Finding a crystal with a given minimum direct gap among films that contain selenium

The question here is which of 12 films that contain selenium has a minimum direct gap of 1.763 eV, within 0.070 eV. The minimum direct gap is calculated with PBEsol in VASP, one candidate at a time.

The table below lists the mean nearest-neighbour distance of each candidate, taken from earlier calculations.

| candidate | crystal structure | film | mean nearest-neighbour distance (Å) |
|---|---|---|---|
| Pb4TeSe2S(001) | C2/m | 21.3 Å | 2.9006 |
| MgZnSe2(11-20) | R3m | 8.2 Å | 2.4343 |
| ZnCdSeS(010) | Pmc2_1 | 21.1 Å | 2.4084 |
| Mg3Hg2SeS4(11-20) | R3m | 8.2 Å | 2.4365 |
| Zn2SeS(11-20) | R3m | 5.8 Å | 2.3029 |
| MgZn3SeS3(010) | Cm | 5.8 Å | 2.3039 |
| SnPb4Se3S2(11-20) | R-3m | 6.4 Å | 2.7478 |
| Mg2HgTe2Se(100) | Imm2 | 6.7 Å | 2.6690 |
| Pb2TeSe(11-20) | R-3m | 8.9 Å | 2.9040 |
| ZnHgTeSe(11-20) | P3m1 | 10.8 Å | 2.5115 |
| ZnCd2SeS2(100) | Imm2 | 6.1 Å | 2.3762 |
| Cd5HgTe3Se3(010) | Cm | 13.4 Å | 2.6547 |

For films that contain selenium, earlier results suggest that a larger mean nearest-neighbour distance usually comes with a smaller minimum direct gap, and the search follows this.

The first candidate is ZnCdSeS(010), whose minimum direct gap comes out at 1.224 eV.

The value lies below the target. The next candidate, MgZn3SeS3(010), has a smaller mean nearest-neighbour distance of 2.3039 Å and yields 2.702 eV.

Drawing a straight line through the last two results, we expect the target near a mean nearest-neighbour distance of 2.3703 Å. ZnCd2SeS2(100), with 2.3762 Å, is the nearest remaining candidate and gives 1.811 eV.

The search therefore ends with this crystal.